We searched 8 films with (10-10) faces that contain rhodium for a work function of 5.3 eV (within 0.1 eV). The work function of each candidate was computed in turn with r2SCAN in the unnamed code.

For reference, the table below lists the mean nearest-neighbour distance of each candidate, taken from earlier calculations.

<table>
<tr><th>candidate</th><th>crystal structure</th><th>film</th><th>mean nearest-neighbour distance (Å)</th></tr>
<tr><td>ThAlRh(10-10)</td><td>P-62m</td><td>12.3 Å</td><td>2.73</td></tr>
<tr><td>ThRh2(10-10)</td><td>P6_3/mmc</td><td>12.1 Å</td><td>2.68</td></tr>
<tr><td>Li2Ga4PtRh(10-10)</td><td>R-3m</td><td>6.3 Å</td><td>2.56</td></tr>
<tr><td>ThGaRh(10-10)</td><td>P-62m</td><td>18.4 Å</td><td>2.75</td></tr>
<tr><td>PdRh(10-10)</td><td>–</td><td>9 Å, Rh at the surface</td><td>2.66</td></tr>
<tr><td>PtRh(10-10)</td><td>R-3m</td><td>4.7 Å</td><td>2.58</td></tr>
<tr><td>RhPb(10-10)</td><td>P6/mmm</td><td>11.4 Å</td><td>2.74</td></tr>
<tr><td>RhTe2(10-10)</td><td>CdI2 type</td><td>10.2 Å</td><td>2.59</td></tr>
</table>

Earlier work on films with (10-10) faces that contain rhodium shows that their mean nearest-neighbour distance and work function mostly move in opposite directions: a larger mean nearest-neighbour distance tends to mean a smaller work function. This informs our choice.

For ThGaRh(10-10), the first candidate, we obtain 2.9 eV. This is too low, so we turn to a crystal with a smaller mean nearest-neighbour distance: PtRh(10-10), whose mean nearest-neighbour distance is 2.58 Å. It gives 5.3 eV. This is close enough to 5.3 eV to satisfy the tolerance, and we take this crystal as the result.